**Biaxial strain in the (010) plane required for a target mean nearest-neighbour distance in NiPdSi2 (Pmn2_1)**

The biaxial strain in the (010) plane at which the mean nearest-neighbour distance of NiPdSi2 (Pmn2_1) reaches 2.3102 Å, within 0.0010 Å, is sought by calculations with LDA in VASP. Runs are restricted to -1, 0, +1 and +2 %.

A first run is made at 0 % and gives 2.3185 Å. The value obtained so far is too high. Since stretching a crystal usually moves its atoms apart, -1 % was run next, and 2.3106 Å was obtained. With this, 2.3102 Å is reached within the tolerance, and no further setting is tried.